Sought: one of 11 point defects in crystals that contain oxygen with a maximum gap near the Fermi level of 0.97 eV, within 0.10 eV. Candidates are calculated one at a time with PBE in GPAW 26.7.0.

The table gives the distance to the site's neighbours of every candidate from earlier calculations.

| candidate | crystal structure | defect | mean distance to neighbours (Å) |
|---|---|---|---|
| HfSiSn2O8 | C2/m | Ge-doped, cell of 36 atoms | 1.9541 |
| HfSiO4 | F-43m | In-doped, cell of 24 atoms | 2.0103 |
| SrCu2O2 | I4_1/amd | 12.5% F | 2.4963 |
| TiSi2SnO8 | Immm | Sb-doped, cell of 36 atoms | 2.0282 |
| MoBr2O2 | – | 25% Cl, sheet | 2.2994 |
| BaZrO3 | cubic perovskite | 25% Nb | 2.0479 |
| HfSnO4 | Cmmm | W-doped, +1.6% biaxial strain in the (100) plane, cell of 24 atoms | 2.0019 |
| YNbSi2O8 | I-4 | B-doped, cell of 24 atoms | 1.5138 |
| NaNbO3 | R3c | Zr-doped, cell of 30 atoms | 2.0247 |
| SiGeO4 | I-4 | Al-doped, cell of 30 atoms | 1.7642 |
| Si3GeO8 | Cmmm | Sb-doped, cell of 24 atoms | 2.0506 |

For point defects in crystals that contain oxygen, earlier results link a larger distance to the site's neighbours to a smaller maximum gap near the Fermi level in most cases. The choice follows this rule.

Starting with BaZrO3 with 25% Nb gives a maximum gap near the Fermi level of 2.83 eV. Too high. Next is a crystal with a larger distance to the site's neighbours: MoBr2O2 with 25% Cl, at 2.2994 Å. It gives 0.95 eV. This meets the target within the tolerance, so the search ends here with this crystal.